### A chosen longitudinal speed of sound sought among crystals of four elements

Calculations with PET-OMat-S in UPET were used to find, among 8 crystals of four elements, one whose longitudinal speed of sound is 3.59 km/s, within 0.10 km/s. One candidate was calculated at a time. Listed below is the mean nearest-neighbour distance of each candidate, taken from earlier calculations.

```
candidate    structure  mean nearest-neighbour distance (Å)
Th3Co3SnPb2       Amm2                               2.8355
Al4TeSeS2           Pm                               2.3859
Ba2TiMoO6        Fm-3m                               2.1824
W2MoSi4Ge2          C2                               2.5813
Zn5CdSeS5         P3m1                               2.3818
Pb6Te3Se2S        C2/m                               3.1178
YAl2SiGe          P3m1                               2.6085
Ti3Ta3SiGe2      P-62m                               2.6036
```

The candidates were chosen with the help of earlier results for crystals of four elements, in which a larger mean nearest-neighbour distance mostly goes together with a lower longitudinal speed of sound. The first calculation was done for Ba2TiMoO6 and gave a longitudinal speed of sound of 6.57 km/s. The result exceeded the target, and Th3Co3SnPb2, whose mean nearest-neighbour distance was 2.8355 Å, was chosen for its larger mean nearest-neighbour distance. It gave 3.64 km/s. The tolerance is met, so this is the crystal that was being looked for.